# Finding the strain along the line at right angles to a shortest lattice vector under uniaxial stress that gives CrClO (single layer) a chosen mean nearest-neighbour distance

Calculations with r2SCAN in VASP 6.6.1 are used to find at which strain along the line at right angles to a shortest lattice vector under uniaxial stress the mean nearest-neighbour distance of CrClO (single layer) equals 2.0852 Å, within 0.0010 Å. Calculations are available only at -1, -0.5, 0, +0.5 and +1 %.

A first run at 0 % yields 2.0961 Å.

So far the value is too high. It is known that stretching a crystal usually moves its atoms apart, and this points to −0.5 % as the next setting. The calculation there gives 2.0907 Å.

By a linear estimate from the last two runs, the target lies at about −1.01 %. The closest setting that can be used is −1 %, and it gives 2.0853 Å.

That is close enough to the target of 2.0852 Å, and the search stops here.